# Films with (101) faces that contain oxygen with a prescribed surface energy

Which of 8 films with (101) faces that contain oxygen has a surface energy of 1.8 J/m², within 0.1 J/m²? Candidates are calculated one after another with SevenNet-0 in SevenNet.

Earlier calculations give the mean nearest-neighbour distance of each candidate, as listed below.

```
candidate,crystal structure,film,mean nearest-neighbour distance (Å)
Ce2BiO2(101),I4/mmm,3.8 Å,2.40
Bi2SeO2(101),I4/mmm,7.5 Å,2.36
La2BiO2(101),I4/mmm,11.6 Å,2.50
Ba2LuCu3O6(101),P4/mmm,3.6 Å,2.01
ZrGeO4(101),I4_1/a,13.3 Å,1.84
LaCuSbO(101),P4/nmm,7.6 Å,2.40
SiO2(101),rutile,9.0 Å,1.69
CuO(101),P4_2/mmc,15.1 Å,1.91
```

Among films with (101) faces that contain oxygen, a larger mean nearest-neighbour distance has mostly gone with a lower surface energy in earlier results, and the search uses this to choose. La2BiO2(101) comes first. Its surface energy is 0.5 J/m². Since the result falls short of the target, SiO2(101) follows, its mean nearest-neighbour distance being smaller at 1.69 Å. The result is 1.8 J/m². That value meets the target of 1.8 J/m², so this crystal is the one looked for.